**In search of the right biaxial strain in the (001) plane: the strain normal to the plane of NbW2 (I4/mmm)**

Calculations with PET-MAD-S 1.6, performed in UPET 0.3.1, are used to locate the biaxial strain in the (001) plane at which NbW2 (I4/mmm) has a strain normal to the plane of 0.7 %, within 0.1 %. Calculations are available only at the following settings: -1.6, -0.8, +0.8 and +1.6 %.

An initial run is made at −1.6 %, and it gives 1.4 %.

It is well established that a crystal that is stretched in a plane usually gets thinner across it. As the current result was too high, the setting −0.8 % was the sensible next choice, and it returned 0.7 %. The value is acceptably close to 0.7 %, and no further runs are required.